**Control of the volume per atom of GeSn3C2 (I-4m2) by the strain along [110] under uniaxial stress**

For GeSn3C2 (I-4m2), we search for the strain along [110] under uniaxial stress that gives a volume per atom of 21.452 Å³, within 0.010 Å³, using RPBE as implemented in SIESTA 5.4.2. We compute this quantity only at -0.75, 0, +0.75 and +1.5 %.

At 0 %, the calculation yields 21.385 Å³.

With the current value too low, we turn to +0.75 %, because stretching a crystal usually gives it more volume. This run yields 21.449 Å³.

The result meets the tolerance, and no further runs are needed.